Finding the pressure that gives HfTaN2 (P-6m2) a chosen lattice parameter a

Using rSCAN in VASP 6.6.1, we vary the pressure for HfTaN2 (P-6m2) until its lattice parameter a comes to 3.0178 Å, within 0.0010 Å. The set of possible settings is limited to 0, 2, 4, 6 and 8 GPa.

At 0 GPa, the first result is 3.0238 Å. The value so far is too high. Since pressure usually shortens the lattice parameters, the next run uses 2 GPa, which gives 3.0176 Å. This result is close enough to 3.0178 Å, so we stop here.